Tuning the volume per atom of CaTe (rock salt) by pressure

The pressure is sought at which CaTe (rock salt) has a volume per atom of 29.34 Å³, with a tolerance of 0.20 Å³. Calculations with r2SCAN+D3(BJ) in VASP decide the question. Runs can be performed at 0, 2, 4, 6 and 8 GPa, and at no other setting.

At 0 GPa the calculation yields 31.92 Å³. The current result is too high, and pressure lowers the volume per atom. The search therefore moves to 2 GPa. Result: 30.56 Å³. From the last two runs a linear estimate gives about 3.8 GPa, so the next run is at 4 GPa, the nearest setting to it. It returns 29.44 Å³. The tolerance is met, and no further runs are needed. The search took three runs.